Finding the right biaxial strain in its plane for a chosen minimum optical phonon frequency in WS2 (single layer)

We look for the biaxial strain in its plane that gives WS2 (single layer) a minimum optical phonon frequency of 289.62 cm⁻¹, within 0.50 cm⁻¹. Each run is a PBE calculation in VASP. Runs were possible at a fixed set of settings only. These were -2, -1, 0, +1 and +2 %.

At 0 %, the calculation gives 287.04 cm⁻¹. The result is below the target. We need a second point to learn the direction. At -2 %, we get 291.24 cm⁻¹.

Draw a straight line through the last two points. It reaches the target near -1.2 %. At -1 %, the nearest option, the result is 289.29 cm⁻¹. That meets the target of 289.62 cm⁻¹, so the search is over.